To find a maximum zone-centre phonon frequency without LO shift of 253.84 cm⁻¹ within 10.00 cm⁻¹ among 12 crystals of space group P-3m1, candidates are calculated one at a time with SevenNet-0 in SevenNet. The known mean atomic mass of the candidates is as follows:

```
candidate	mean atomic mass (u)
Co2IrSi6	53.18
Co2PtSi6	53.50
Nb3SnPb2O9	63.72
Na2LiFeF6	22.28
Ba2TiNbS6	60.78
K2CoNiO4	32.48
Fe3Co2Ni	57.35
Nb4BTe2C	81.21
Li2ScAlO4	18.73
CaCu2Te2	84.47
Co3Cu2	60.78
PdPtS2	91.41
```

The choice uses the trend found earlier for crystals of space group P-3m1: a higher mean atomic mass mostly comes with a lower maximum zone-centre phonon frequency without LO shift.

The search begins with Nb3SnPb2O9, with a maximum zone-centre phonon frequency without LO shift of 617.90 cm⁻¹. A higher mean atomic mass should lower the result, so PdPtS2 (91.41 u) is calculated next, giving 255.22 cm⁻¹. This crystal matches the target of 253.84 cm⁻¹ within tolerance and is the one sought, found after two runs.